To find out at which biaxial strain in the (001) plane the mean nearest-neighbour distance of Cu5AuSn2 (Amm2) equals 2.618 Å within 0.001 Å, a series of r2SCAN runs was made in VASP. The available runs cover -2.25, -1.5, -0.75 and 0 %, and nothing in between or beyond.

The search begins at 0 %, with a result of 2.642 Å. The value so far is too high. Since stretching a crystal usually moves its atoms apart, the next setting to try is -1.5 %, which gives 2.629 Å. A linear estimate from the last two runs points to about -2.77 %. We use -2.25 %, the closest setting available, and get 2.619 Å. That result is within the tolerance, which ends the search.